### Selection from crystals of space group P4_2/mcm by formation energy

The aim is to find, among 10 crystals of space group P4_2/mcm, one with a formation energy of -0.4199 eV/atom, within 0.1000 eV/atom. Candidates are calculated one by one with MACE-MPA-0 in MACE. The volume per atom of each candidate is known from previous calculations:

\begin{tabular}{lr}
\hline
candidate & volume per atom (Å³) \\
\hline
Bi2O3 & 17.7 \\
BaSrHf2O6 & 14.5 \\
Sb2O3 & 15.3 \\
GaInTeSe & 29.6 \\
SrHf2PbO6 & 14.1 \\
SrCaRu2O6 & 12.2 \\
FeGePb & 18.6 \\
Y2O3 & 16.4 \\
LaAl2BiO6 & 11.2 \\
Sc2O3 & 13.5 \\
\hline
\end{tabular}

In earlier results for crystals of space group P4_2/mcm, the formation energy is mostly higher when the volume per atom is larger. This is used to choose the next candidate.

First calculated: Y2O3, at -3.3818 eV/atom. Too low. The next choice is GaInTeSe, whose volume per atom is larger at 29.6 Å³. It yields -0.4056 eV/atom. The target value -0.4199 eV/atom is met by this crystal, and the search stops.